We look for the biaxial strain in the (10-10) plane that brings the mean nearest-neighbour distance of Al3Ga2As5 (R3m) to 2.4609 Å, allowing a deviation of 0.0030 Å. Each run uses PBE in VASP 6.6.1. Keep in mind that the crystal can be computed at -4.5, -3, -1.5 and 0 % only.

We start at -4.5 %. The result is 2.4149 Å.

It is known that stretching a crystal usually moves its atoms apart. Since the value so far is too low, this points the search toward -1.5 %, and that setting gives 2.4595 Å. Since this value lies within the tolerance, no further run is needed.